I searched 12 crystals of space group Cm that contain nitrogen for a mean nearest-neighbour distance of 1.9757 Å, allowing 0.0100 Å either way, calculating one candidate at a time with MACE-MPA-0 in MACE 0.3.16. For all candidates the mean atomic mass was known beforehand, as listed here.

```
candidate    mean atomic mass (u)
Al3Ga3AsN5                   36.3
ScIn2BN4                     42.7
LaY3Si6N8O6                  32.6
Ga5InN6                      45.6
YSc2Ga3N6                    39.3
Al5AsP2N2                    30.0
GaIn5As5N                    86.0
ZrHf2Ti3N6                   56.3
Zr3NbW2N6                    68.2
Zr2NbCN2                     52.6
Sc4TiPN4                     31.5
ZrNb2MoN4                    53.6
```

The choice of candidates follows earlier results for crystals of space group Cm that contain nitrogen: there, those whose mean atomic mass is higher mostly have a mean nearest-neighbour distance that is larger as well.

I calculated ScIn2BN4 first. The result was 1.8475 Å. That is too low, so I moved to a crystal with a higher mean atomic mass: ZrNb2MoN4, at 53.6 u. It gave 2.2176 Å. Following a straight line through the last two results leads to a mean atomic mass of about 46.5 u. I ran Ga5InN6, the nearest remaining candidate at 45.6 u, and obtained 1.9718 Å. With this result within the tolerance, the search is over after three runs, and this is the crystal I was after.